A screen of crystals that contain aluminium for a target minimum direct gap

The search covers 14 crystals that contain aluminium. Its aim is a minimum direct gap of 2.222 eV, within 0.100 eV. Each step is one calculation with PBE in VASP 6.6.1.

The following table shows the mean nearest-neighbour distance for each candidate. The values come from earlier calculations.

```
candidate	mean nearest-neighbour distance (Å)
AlGa4P5 (I-4m2)	2.3831
Al5InN6 (P3m1)	1.9179
AlF3 (ReO3 type)	1.8199
MgAl4SnO8 (F-43m)	1.9818
LiAlO2 (P3m1)	1.7829
Al3BN4 (P3m1)	1.7701
Al2In3As5 (Cm)	2.5565
Li3Sc2AlAs3I3 (P31m)	2.6582
Li4AlGa3O8 (P-3m1)	1.8309
YAlB2N4 (Pm)	1.6263
YAl2Ga3N6 (Cm)	1.9420
ScTa2AlO8 (Imm2)	1.9673
ScAl2GaS6 (R3)	2.4127
Ga3AlAs4 (P-4m2)	2.4853
```

This search draws on earlier results for crystals that contain aluminium. In those, the minimum direct gap was mostly smaller when the mean nearest-neighbour distance was larger. The next candidate is chosen accordingly.

First, Ga3AlAs4 is calculated. It gives 0.520 eV. The value is too low. The search moves to a smaller mean nearest-neighbour distance. For AlGa4P5, with 2.3831 Å, the result is 1.614 eV. A result that is too low calls for a smaller mean nearest-neighbour distance. The candidate MgAl4SnO8 has 1.9818 Å. It yields 2.174 eV. This crystal meets the target of 2.222 eV. The search ends here.